### Screening sheets that contain tin for a wanted value of the energy above the bulk

This experiment searches 14 sheets that contain tin for an energy above the bulk of 0.37 J/m², allowing 0.01 J/m² either way. Each candidate is calculated separately with PET-MAD-S 1.6+D3(BJ), using UPET. The table below summarises the mean nearest-neighbour distance for each candidate, taken from earlier calculations.

```json
[
  {"candidate": "Sn4Se5S3", "form": "single layer", "mean nearest-neighbour distance (Å)": 2.6344},
  {"candidate": "Sn3Se4S2", "form": "single layer", "mean nearest-neighbour distance (Å)": 2.6391},
  {"candidate": "SnSe2", "form": "3 layers", "mean nearest-neighbour distance (Å)": 2.7116},
  {"candidate": "PtSnS4", "form": "3 layers", "mean nearest-neighbour distance (Å)": 2.4250},
  {"candidate": "Ge2SnSe3S3", "form": "3 layers", "mean nearest-neighbour distance (Å)": 2.4977},
  {"candidate": "GeSnSe2S2", "form": "3 layers", "mean nearest-neighbour distance (Å)": 2.5181},
  {"candidate": "ZrPtSn2Se8", "form": "single layer", "mean nearest-neighbour distance (Å)": 2.6064},
  {"candidate": "Pt2SnS6", "form": "2 layers", "mean nearest-neighbour distance (Å)": 2.4108},
  {"candidate": "GeSn3Se8", "form": "2 layers", "mean nearest-neighbour distance (Å)": 2.6429},
  {"candidate": "SnPb3I8", "form": "2 layers", "mean nearest-neighbour distance (Å)": 3.2183},
  {"candidate": "Sn3SeS5", "form": "single layer", "mean nearest-neighbour distance (Å)": 2.5826},
  {"candidate": "PtSnSe2S2", "form": "3 layers", "mean nearest-neighbour distance (Å)": 2.4798},
  {"candidate": "SnO", "form": "single layer", "mean nearest-neighbour distance (Å)": 2.1084},
  {"candidate": "Hf2TiSnS8", "form": "single layer", "mean nearest-neighbour distance (Å)": 2.4975}
]
```

For sheets that contain tin, earlier results suggest that the mean nearest-neighbour distance and the energy above the bulk mostly move in opposite directions. Candidates with a larger mean nearest-neighbour distance are therefore expected to have a lower energy above the bulk.

The first candidate is SnSe2, with an energy above the bulk of 0.31 J/m². The value is too low, so the search turns to a smaller mean nearest-neighbour distance: Pt2SnS6, at 2.4108 Å, gives 0.38 J/m². This crystal is the one that was looked for, so the search ends here.